### Crystals of space group P4/mmm that contain tin: selection of a crystal with a given Debye temperature

Among 9 crystals of space group P4/mmm that contain tin, a crystal with a Debye temperature of 161 K ± 10 K is sought. Candidates are calculated one after another using MACE at the MACE-MPA-0 level. Known values of the mean atomic mass for all candidates are given in the following table.

```json
[
  {"candidate": "Li2SnPb", "mean atomic mass (u)": 84.9},
  {"candidate": "NaLaSn2O6", "mean atomic mass (u)": 49.5},
  {"candidate": "MgSnTeS", "mean atomic mass (u)": 75.7},
  {"candidate": "Cu2AgAuSn2", "mean atomic mass (u)": 111.6},
  {"candidate": "LaSn2Pb", "mean atomic mass (u)": 145.9},
  {"candidate": "SrNb2SnO6", "mean atomic mass (u)": 48.8},
  {"candidate": "Ti2SnPbO6", "mean atomic mass (u)": 51.8},
  {"candidate": "LaIn2Sn", "mean atomic mass (u)": 121.8},
  {"candidate": "Ca2SnPBr3", "mean atomic mass (u)": 67.1}
]
```

Earlier results for crystals of space group P4/mmm that contain tin show that those with a higher mean atomic mass mostly have a lower Debye temperature. This is used to guide the choice of candidates.

1. The search begins with SrNb2SnO6, giving 412 K.
2. To bring the value down, the search moved to a higher mean atomic mass: Cu2AgAuSn2, with 111.6 u, gave 168 K.

The value falls within the tolerance, so the search was stopped at this crystal.